Ionisation energy screening of films with (11-20) faces against a target value

This section searches 9 films with (11-20) faces for one with an ionisation energy of 6.354 eV within 0.100 eV. Each candidate's ionisation energy is calculated in turn with HSE06, using VASP. The band gap of each candidate is known from earlier calculations and is listed below.

```
candidate          crystal structure    film  band gap (eV)
MgZn2P2(11-20)                 P-3m1   7.8 Å            1.6
Zn2BeTeSe2(11-20)               P3m1   9.9 Å            2.9
Ge2TeSe(11-20)                   R3m   8.2 Å            1.2
Y2ZnNiO6(11-20)                  R-3  10.9 Å            2.0
AlCdAsSe(11-20)                  R3m   6.2 Å            1.8
SrGeTeO6(11-20)                 P312  10.2 Å            3.7
ScInS2(11-20)               P6_3/mmc   9.2 Å            1.8
GaSiO3(11-20)                  P-31m   7.0 Å            4.7
Sc2SeC(11-20)                    R3m   5.6 Å            1.6
```

Earlier results for films with (11-20) faces show that those with a larger band gap mostly have a higher ionisation energy, and this guides the choice of candidates.

A first calculation, for GaSiO3(11-20), returns 8.134 eV.

With the value above the target, a candidate with a smaller band gap is needed, and Zn2BeTeSe2(11-20) (2.9 eV) gives 6.123 eV.

Since the result is below the target, SrGeTeO6(11-20) is chosen next for its larger band gap of 3.7 eV. Its result is 7.952 eV.

No crystal meeting the requirement was identified. The results gathered so far, together with the selection rule, indicate a band gap in the range 2.9 eV to 3.7 eV. There is no untried candidate in that range. Of the crystals examined, Zn2BeTeSe2(11-20) came nearest, at 6.123 eV.